**Screening crystals that contain oxygen for a prescribed minimum direct gap**

The aim is to find, among 13 crystals that contain oxygen, a crystal whose minimum direct gap is 1.836 eV within 0.200 eV. Each candidate is calculated in turn with LDA in CP2K. Structure relaxation had been done separately with r2SCAN. Below, each candidate is listed with its known mean atomic mass.

```
candidate	structure	mean atomic mass (u)
MgZnO2	P3m1	30.42
Ga2CdO4	spinel	45.12
MgO	rock salt	20.15
CaCO3	P321	20.02
Mg2P2O7	C2/m	20.23
Na2Zn2O3	P4_32_12	32.11
AlIn3Cu4O8	P2/m	47.10
AlBiO3	R3c	56.79
YScGa2O6	P-3m1	36.93
MgZnSn2O6	R3	42.31
CaZnO2	I4_1/amd	34.36
LaVO4	I4_1/amd	42.31
Zr3TiO8	Pmm2	37.46
```

Earlier results for crystals that contain oxygen show that those with a higher mean atomic mass mostly have a smaller minimum direct gap. This guides the choice among the candidates. Starting with Mg2P2O7, the result is 5.656 eV. This result is too high, so the next candidate should have a higher mean atomic mass. It is Ga2CdO4, with a mean atomic mass of 45.12 u, and gives 1.748 eV. The crystal therefore meets the target. No further candidates were examined.